# Dependence of the density of Zr2HfN3 (P2/m) on biaxial strain in the (001) plane

The biaxial strain in the (001) plane at which Zr2HfN3 (P2/m) attains a density of 9.277 g/cm³, within 0.010 g/cm³, is sought through calculations with SevenNet-0 in SevenNet. Values exist only at -1.5, -0.75, 0, +0.75 and +1.5 %, with no intermediate settings.

A first calculation at 0 % yields 9.217 g/cm³. The value so far is too low. Since stretching a crystal usually lowers its density, the next run uses −1.5 %, which gives 9.336 g/cm³. By a straight line through the two latest runs, the target lies at about −0.76 %, so −0.75 % is next, giving 9.275 g/cm³. This is within the tolerance of the target, and the search ends.

The runs described above are listed below in the order performed.

\begin{tabular}{lr}
\hline
strain (\%) & density (g/cm³) \\
\hline
0 & 9.217 \\
-1.5 & 9.336 \\
-0.75 & 9.275 \\
\hline
\end{tabular}